I wanted to find the strain along [100] under uniaxial stress at which the density of Pt2SiGe (Pmc2_1) reaches 12.865 g/cm³, within 0.005 g/cm³, using PET-MAD-S 1.6 calculations in UPET 0.3.1. I can only run calculations at the following settings: -1.6, -0.8, 0, +0.8 and +1.6 %.

The first run, at 0 %, gave 12.899 g/cm³. At this point the result is too high. I know that stretching a crystal usually lowers its density, so the next setting to try is +1.6 %. It gave 12.857 g/cm³.

I chose +0.8 %, which lies between 0 % and +1.6 %, because the target falls between their results. It gave 12.880 g/cm³. I found no setting that gives 12.865 g/cm³ within the tolerance. The settings +0.8 % and +1.6 % are adjacent, and their results lie on either side of the target without reaching it. Of the two, +1.6 % comes closest with 12.857 g/cm³. Interpolating linearly, the target would be reached at about +1.32 %.